# Finding a target surface energy among films with (111) faces

The question was which of 12 films with (111) faces had a surface energy of 1.258 J/m², within 0.040 J/m². We calculated the surface energy one candidate at a time, with EAM in LAMMPS.

Earlier work had computed the mean nearest-neighbour distance for all candidates. The values follow.

| candidate | crystal structure | film | mean nearest-neighbour distance (Å) |
|---|---|---|---|
| TaCo3(111) | Cu3Au type | 8.4 Å | 2.54 |
| Fe3Pd(111) | Cu3Au type | 4.3 Å | 2.56 |
| PdPt3(111) | Cu3Au type | 11.4 Å | 2.70 |
| Al3Ag(111) | Cu3Au type | 14.1 Å | 2.83 |
| Al2Cu(111) | antifluorite | 6.6 Å | 2.44 |
| Fe(111) | bcc | 4.0 Å | 2.44 |
| AgPt3(111) | Cu3Au type | 6.8 Å | 2.69 |
| Ag3Pd(111) | Cu3Au type | 4.7 Å | 2.73 |
| AgAu3(111) | Cu3Au type | 7.0 Å | 2.80 |
| Ag3Pt(111) | Cu3Au type | 9.3 Å | 2.75 |
| Pd(111) | fcc | 13.7 Å | 2.71 |
| Ti3Ag(111) | Cu3Au type | 7.1 Å | 2.89 |

For films with (111) faces, earlier data linked mean nearest-neighbour distance and surface energy. A larger mean nearest-neighbour distance mostly came with a lower surface energy. That guided which candidate we tried. We started with AgPt3(111). It gave 1.890 J/m². Above the target. A crystal with a larger mean nearest-neighbour distance was needed. We took Al3Ag(111) (2.83 Å), which gave 0.954 J/m². A straight line through the last two results put the target at a mean nearest-neighbour distance of about 2.78 Å. Of the crystals left, AgAu3(111) came nearest, with 2.80 Å. It gave 0.944 J/m². The result for AgAu3(111) moved away from the target. This went against the rule of thumb. So mean nearest-neighbour distance was not all that counted. The search went on. As the result is too low, PdPt3(111) is calculated next, its mean nearest-neighbour distance of 2.70 Å being smaller. It yields 2.019 J/m². The linear estimate gave a mean nearest-neighbour distance of about 2.77 Å. Ag3Pt(111), at 2.75 Å, was the nearest candidate left. Its result was 1.238 J/m². The target was met by Ag3Pt(111), at 1.238 J/m². That took five runs in all.